### Which of the crystals of space group R-3m that contain molybdenum has the Fermi velocity I want?

I had 9 crystals of space group R-3m that contain molybdenum and wanted one with a Fermi velocity of 5.8 ×10⁵ m/s, give or take 0.1 ×10⁵ m/s. Using LDA in SIESTA, I calculated the Fermi velocity for one candidate after another. The mean atomic mass is already known for all candidates, as listed here:

```
candidate	mean atomic mass (u)
Mo2SiC	58
NiMo	77
NbMo	94
HfMoC2	75
Mo2N	69
TiMoC2	42
AlMo	61
WMo	140
RuMoN2	56
```

Among crystals of space group R-3m that contain molybdenum, earlier results suggest that a higher mean atomic mass mostly goes with a higher Fermi velocity. That gave me a way to choose.

First up is Mo2SiC, with a Fermi velocity of 4.1 ×10⁵ m/s.

That is too low, so next comes a crystal with a higher mean atomic mass: NbMo, with 94 u. It gives 6.2 ×10⁵ m/s.

A linear estimate points to a mean atomic mass of roughly 87 u. Among the remaining crystals, NiMo is closest at 77 u, and its result is 4.3 ×10⁵ m/s.

The window I ended up with runs from 77 u to 94 u. That is where the mean atomic mass of the crystal I wanted ought to fall, given the rule I followed and the numbers from three runs. But none of the candidates I had yet to try has a mean atomic mass inside it. The closest was NbMo, at 6.2 ×10⁵ m/s.